Which of 12 crystals that contain titanium has a formation energy of −1.108 eV/atom, within 0.090 eV/atom? We calculate the formation energy with PBE in the unnamed code, one candidate at a time.

The following table gives, for every candidate, the mean nearest-neighbour distance known from earlier calculations.

```
candidate	structure	mean nearest-neighbour distance (Å)
Ti2AlN3	C2/m	2.045
TiAlC2	P4/mmm	2.153
Sr3HfTi2O9	P4/mmm	2.141
HfTi3O8	I4/mmm	2.112
BaSrTiRuO6	P4_2/mmc	2.139
ZrTiSi2	Pmn2_1	2.545
ZrTi6MoS16	Immm	2.381
CaTi2PbTeO5	Amm2	2.057
TiV3O8	Immm	1.923
TiNbSi4	F222	2.553
Zr2HfTiN4	P2/m	2.221
TiAl2Ir	I4/mmm	2.681
```

Among crystals that contain titanium, a larger mean nearest-neighbour distance mostly goes with a higher formation energy, as earlier results show. The search uses this relation to choose its candidates.

The first candidate is Zr2HfTiN4, and its formation energy comes out as −1.678 eV/atom.

Too low a value calls for a larger mean nearest-neighbour distance. With 2.381 Å, ZrTi6MoS16 fits, and its calculation yields −1.113 eV/atom.

The crystal therefore satisfies the condition, and the search stops here.